## Which of the crystals that contain tantalum has the wanted density of states near the Fermi level

Among 16 crystals that contain tantalum, we look for a density of states near the Fermi level of 0.30 states/eV per atom within 0.04 states/eV per atom. Candidates are run one after another, with vdW-DF2 in SIESTA 5.4.2. All crystal structures had been relaxed with PBEsol before these calculations.

The mean atomic mass of each candidate is already known:

| candidate | mean atomic mass (u) |
|---|---|
| TaIr3 (Cu3Au type) | 189.4 |
| TaCo3 (Cu3Au type) | 89.4 |
| TaWN2 (P3m1) | 98.2 |
| Ti2TaNb2N5 (C2/m) | 53.3 |
| TaSi2 (P6_422) | 79.0 |
| TaGa3 (I4/mmm) | 97.5 |
| TaNi3 (I4/mmm) | 89.3 |
| TaAl3 (I4/mmm) | 65.5 |
| TaMoC2 (Imm2) | 75.2 |
| TaRu3 (Cu3Au type) | 121.0 |
| TaRh3 (Cu3Au type) | 122.4 |
| TaSi3C4 (P3m1) | 39.2 |
| TaV2 (cubic Laves) | 94.3 |
| TiTa2 (P-3m1) | 136.6 |
| TaGe3 (I4/mmm) | 99.7 |
| TiTa2Si6 (C222) | 64.3 |

For crystals that contain tantalum, those with a higher mean atomic mass mostly have a higher density of states near the Fermi level. We use this to choose the next candidate. First candidate: TaV2, with 1.23 states/eV per atom. The value is above the target. We move to a lower mean atomic mass and try TaSi3C4 (39.2 u), which gives 0.31 states/eV per atom. This is the crystal we wanted. We stop here.